Among 12 crystals that contain oxygen, the goal is a minimum direct gap of 2.102 eV, within 0.100 eV. Candidates are calculated individually with r2SCAN+D3(BJ) using GPAW 26.7.0. Here is the formation energy for each candidate, taken from earlier calculations:

\begin{tabular}{lrr}
\hline
candidate & structure & formation energy (eV/atom) \\
\hline
MgSn3O4 & Pmm2 & -1.66 \\
ZnSnO2 & P4mm & -1.27 \\
ZnBeO2 & P3m1 & -2.14 \\
MgSn5O6 & Cm & -1.57 \\
ZnO & P4\_2/mnm & -1.60 \\
CaO & rock salt & -3.27 \\
Cu2SO4 & P2/c & -0.85 \\
MgGeO3 & P4mm & -2.08 \\
ScHO2 & P6\_3/mmc & -2.78 \\
ScHO2 & Cmc2\_1 & -2.84 \\
In2Ge4O11 & P-1 & -1.64 \\
Mg2CdSn5O8 & Pm & -1.63 \\
\hline
\end{tabular}

Earlier results show that, for crystals that contain oxygen, those with a higher formation energy mostly have a smaller minimum direct gap. The choice of candidates follows this. The first candidate, MgSn5O6, gives 1.508 eV. This is too low. Going to a lower formation energy leads to MgSn3O4, at -1.66 eV/atom, which gives 2.155 eV. That is within tolerance, so this crystal is the answer to the search.